**Picking a crystal by mean nearest-neighbour distance from among crystals of space group C2**

Let's find a crystal among 15 crystals of space group C2 whose mean nearest-neighbour distance is 2.25 Å, within 0.02 Å. We run UPET 0.3.1 with PET-OMat-S+D3(BJ) on one candidate at a time. The table below gives the mean atomic mass of each candidate, which we know in advance.

```
candidate    mean atomic mass (u)
AuAsP2Se7                    80.6
Mg2Cd2HgTe5                 111.2
In5As3N2                     82.7
TaNb3P4                      72.9
Al3GaBi2Sb2                 101.5
HfWO5                        63.2
YSc3Al2N6                    30.1
YSc2Ga3N6                    39.3
SeS5                         39.9
Se2S                         63.3
TeSe11                       83.0
YSc2Al2GaN6                  32.2
Al3GaCd2Se8                  71.9
Cs2BiAsO4                    76.7
TaNbP2                       84.0
```

Among crystals of space group C2, earlier results show that a higher mean atomic mass mostly comes with a larger mean nearest-neighbour distance. This guides which candidate we try next. The first candidate is YSc3Al2N6, which gives 2.10 Å. As the result falls short of the target, SeS5, with a higher mean atomic mass of 39.9 u, is calculated next and gives 2.10 Å. This is below the target. The next crystal is Se2S, whose mean atomic mass of 63.3 u is higher. It gives 2.26 Å. That matches the target of 2.25 Å, and we can stop after three runs.